Which of 13 crystals with the zinc-blende structure has a minimum direct gap of 4.03 eV, within 0.20 eV? We answer this by calculating one candidate at a time with HSE06@PBE in GPAW. We took the crystal structures from an earlier relaxation with r2SCAN. The following table gives the known mean atomic mass of the candidates.

| candidate | mean atomic mass (u) |
|---|---|
| AlSb | 74.4 |
| AlN | 20.5 |
| ZnS | 48.7 |
| ZnTe | 96.5 |
| CdS | 72.2 |
| BN | 12.4 |
| InP | 72.9 |
| MgS | 28.2 |
| HfGe | 125.6 |
| ZnSe | 72.2 |
| GeC | 42.3 |
| AlP | 29.0 |
| ZnO | 40.7 |

Previous results for crystals with the zinc-blende structure suggest a rule we can use here: a higher mean atomic mass mostly comes with a smaller minimum direct gap. We pick candidates accordingly.

1. Run 1: InP, which gives 1.25 eV.
2. The value falls short of the target. A candidate with a lower mean atomic mass is ZnO (40.7 u), and its result is 2.44 eV.
3. We are below the target and go to a lower mean atomic mass: the calculation for AlN, with a mean atomic mass of 20.5 u, yields 5.58 eV.
4. From a linear estimate through the two most recent results, the target should lie at a mean atomic mass of about 30.5 u. The next candidate is AlP, with 29.0 u, and it gives 4.14 eV.

That meets the target of 4.03 eV, so the search stops with this crystal.